# Searching among crystals of space group C222 for a crystal with a set band gap

The task is to find, among 11 crystals of space group C222, one with a band gap of 5.575 eV to within 0.100 eV. I run r2SCAN in VASP for one candidate after another.

From earlier calculations I already have the mean nearest-neighbour distance for every candidate:

| candidate | mean nearest-neighbour distance (Å) |
|---|---|
| Zr2TiSnO8 | 2.0093 |
| W2MoSn6 | 2.9007 |
| ZrSi2O6 | 1.6528 |
| Ti2WSi6 | 2.5345 |
| Zr2HfTiS8 | 2.4689 |
| Ge2BiSb3Se8 | 2.8128 |
| Zr3HfS8 | 2.5301 |
| Ge2BiSb3Te8 | 3.0063 |
| Al4GaInAs6 | 2.4726 |
| In3As2P | 2.5953 |
| Al8Cu3Ag | 2.5307 |

For crystals of space group C222, earlier results link a larger mean nearest-neighbour distance to a lower value of band gap in most cases. I pick candidates with this in mind.

My first run is for Zr2HfTiS8, and the result is 0.352 eV.

Since this falls short, the next candidate should have a smaller mean nearest-neighbour distance. I choose ZrSi2O6, at 1.6528 Å, and get 5.588 eV.

With this crystal the search is complete after two runs.